## InCuO2 (R-3m): finding the biaxial strain in the (10-10) plane that gives the wanted minimum direct gap

I looked for the biaxial strain in the (10-10) plane that gives InCuO2 (R-3m) a minimum direct gap of 0.757 eV, allowing 0.008 eV either way. The calculations use PBEsol in VASP 6.6.1. The available runs cover -1, -0.5, +0.5 and +1 % and nothing in between.

At −0.5 % the result is 0.727 eV. The value is too low. With a single run I cannot tell the direction, so I make a second run at +1 %, which gives 0.607 eV. The linear estimate from the last two points is −0.88 %. I take −1 % as the nearest available setting. It gives 0.762 eV. This lies close enough to the target of 0.757 eV, and I stopped after three runs.